Data on Nb3Sn (Pm-3n): density versus biaxial strain in the (001) plane

At which biaxial strain in the (001) plane does the density of Nb3Sn (Pm-3n) come to 8.779 g/cm³, within 0.006 g/cm³? The question was answered with r2SCAN calculations carried out in the unnamed code. Runs are available at 0, +0.5, +1 and +1.5 % and at no other settings, which means the setting in question can only be one of these.

The first run, at 0 %, gives 8.841 g/cm³. It is known that stretching a crystal usually lowers its density. With the current value too high, this pointed the search toward +0.5 %, and the run there gave 8.834 g/cm³.

Since the step was in the right direction yet too small, the next setting, +1.5 %, lies further on. It gives 8.722 g/cm³. A linear estimate from the last two results places the target near +0.99 %. The closest setting available is +1 %, where the value is 8.780 g/cm³. The result is within the tolerance of the target, which concludes the search.